Among 11 crystals that contain tin, is there one whose formation energy comes to -1.4688 eV/atom, within 0.0500 eV/atom? The formation energy of each candidate is worked out in turn, using PBE+D3(BJ) in VASP.

The mean nearest-neighbour distance of every candidate is known from earlier calculations and is listed here.

| candidate | mean nearest-neighbour distance (Å) |
|---|---|
| Cd3Cu2Sn3O8 (P4mm) | 2.1405 |
| MgCdSnO3 (P4mm) | 2.1257 |
| HfSnS4 (P3m1) | 2.5573 |
| SnS2 (Imma) | 2.5222 |
| Sn5Se7S3 (Cm) | 2.6569 |
| GeSn2Se6 (C2/m) | 2.6508 |
| GeSnP2 (R3m) | 2.3956 |
| TaWSn2S8 (Pmm2) | 2.4708 |
| ZnSn5O6 (P4mm) | 2.1852 |
| Sn4Te2Se5S (P3m1) | 2.7599 |
| GeSnO4 (C2) | 1.8599 |

For crystals that contain tin, past results indicate that the mean nearest-neighbour distance and the formation energy tend to rise together. A larger mean nearest-neighbour distance therefore points to a higher formation energy, which informs the next choice.

The search opens with TaWSn2S8, and the result is -0.5114 eV/atom. The last result is too high. Going to a smaller mean nearest-neighbour distance means GeSnO4, with 1.8599 Å, and its result is -1.4442 eV/atom. At -1.4442 eV/atom, GeSnO4 is close enough to -1.4688 eV/atom, so the search ends after two runs.